Finding the right biaxial strain in the (11-20) plane for the volume per atom of Fe2Ni (CdI2 type)

Our aim was to tune the biaxial strain in the (11-20) plane until the volume per atom of Fe2Ni (CdI2 type) came within 0.020 Å³ of 10.630 Å³. All runs were done in VASP with PBEsol. Our choice was restricted to the settings we could actually run, which were -3, -2, -1 and 0 %.

At 0 %, the result is 10.944 Å³. Since stretching a crystal usually gives it more volume and our value was too high, it made sense to try -2 % next. That run gave 10.634 Å³. That is within the tolerance, so the search stops here.